# Search over the biaxial strain in the (0001) plane for a specified density in TiS2 (CdI2 type)

Target: a density of 3.37 g/cm³ for TiS2 (CdI2 type), within 0.02 g/cm³. The setting varied is biaxial strain in the (0001) plane, and each run is carried out with PBE+D3(BJ) in GPAW 26.7.0. The workflow supports runs at the following settings only: -3, -1.5, 0, +1.5 and +3 %.

Starting at +3 % gives a value of 3.30 g/cm³.

Because stretching a crystal usually lowers its density and the current value is too low, the workflow selects +1.5 % as the next setting. It returns 3.37 g/cm³. As this falls within the tolerance, the search is complete after two runs.